So for BiSbTe3 (single layer), we're looking for the biaxial strain in its plane where the mean nearest-neighbour distance comes out at 3.0142 Å, within 0.0009 Å. The runs are PBEsol+D3(BJ), done in GPAW. We can't pick any setting we like. We can run at -1, -0.5, 0, +0.5 and +1 %, and only there.

We start at 0 %. That gives 3.0097 Å. So far the value is too low. We know that stretching a crystal usually moves its atoms apart. So the next setting is +0.5 %. It gives 3.0140 Å. That is inside the tolerance. We end the search after two runs.